### Worked solution: matching the phonon-limited electron mobility at 300 K normal to the strained plane of AlP (zinc blende) by choice of biaxial strain in the (001) plane

I want the biaxial strain in the (001) plane at which AlP (zinc blende) has a phonon-limited electron mobility at 300 K normal to the strained plane of 430.19 cm²/(V s), to within 40.00 cm²/(V s). To find it, I run PBEsol calculations in Quantum ESPRESSO. For the mobility, the bands were fitted to HSE06 in VASP, and the electron–phonon couplings come from a GGA in Quantum ESPRESSO. For the calculations, I am limited to -1.2, 0, +1.2 and +2.4 %.

I start at 0 %, which gives 518.02 cm²/(V s). Since the result is too high and a single run shows no direction, I add a run at +2.4 %. It yields 274.04 cm²/(V s).

I draw a straight line through the last two results. It meets the target near +0.9 %, so I run at +1.2 %, the closest setting, and get 296.25 cm²/(V s). No setting meets the tolerance. 0 % and +1.2 % are neighbours and bracket the target of 430.19 cm²/(V s), yet both miss it. I take 0 % as the closest, with 518.02 cm²/(V s), and note that linear interpolation puts the target at about +0.5 %.

For reference, here are all the runs described above, in the order they were carried out.

| strain (%) | phonon-limited electron mobility at 300 K normal to the strained plane (cm²/(V s)) |
|---|---|
| 0 | 518.02 |
| 2.4 | 274.04 |
| 1.2 | 296.25 |